Using UPET with PET-OMat-S+D3(BJ), surface energy is calculated candidate by candidate to find which of 13 films with (110) faces reaches 0.56 J/m² within 0.03 J/m². The table below lists the mean nearest-neighbour distance of each candidate, known from earlier calculations.

```
candidate	crystal structure	film	mean nearest-neighbour distance (Å)
CdS(110)	zinc blende	6.3 Å	2.495
ZnO(110)	zinc blende	9.8 Å	1.944
ZnGeP2(110)	I-42d	5.8 Å	2.308
RbCl(110)	CsCl type	16.5 Å	3.394
CaB6(110)	Pm-3m	8.8 Å	1.845
ZnS(110)	zinc blende	9.5 Å	2.294
Sc2Si2O7(110)	C2/m	10.2 Å	1.716
LuPO4(110)	I4_1/amd	9.6 Å	1.663
GaP(110)	zinc blende	5.8 Å	2.343
InAgSe2(110)	I-42d	6.4 Å	2.574
ZnSe(110)	zinc blende	12.0 Å	2.421
ZnSnSb2(110)	I-42d	6.8 Å	2.699
CdSiBi2(110)	I-42d	11.5 Å	2.737
```

Within films with (110) faces, previous results link a larger mean nearest-neighbour distance mostly to a lower surface energy. The next candidate is chosen with this in mind.

For RbCl(110), the first candidate, the calculated surface energy is 0.29 J/m². A smaller mean nearest-neighbour distance is needed, and CdSiBi2(110) (2.737 Å) is calculated next, returning 0.43 J/m². From a straight line through the two latest points, the target lies near a mean nearest-neighbour distance of 2.127 Å. We calculate ZnS(110), at 2.294 Å, and obtain 0.69 J/m². Linear estimation from the latest pair suggests a mean nearest-neighbour distance near 2.515 Å, so CdS(110) (2.495 Å) is next, yielding 0.58 J/m². Matching the target of 0.56 J/m², this crystal is the one sought, found after four runs.